## What biaxial strain in the (001) plane gives MgTi2O5 (Cmcm) the strain normal to the plane we are after

The question is simple: for which biaxial strain in the (001) plane does the strain normal to the plane of MgTi2O5 (Cmcm) come to 0.83 %, within a margin of 0.20 %? Calculations with PBE in VASP 6.6.1 supply the answer. Only certain settings are open to the calculations here, namely -2, -1, +1 and +2 %.

Starting at +1 %, we obtain -0.75 %.

At this point the value is too low. It is well established that a crystal that is stretched in a plane usually gets thinner across it, so -1 % is the sensible next step. It gives 0.80 %.

This falls within the tolerance of the target, and the search ends after two runs.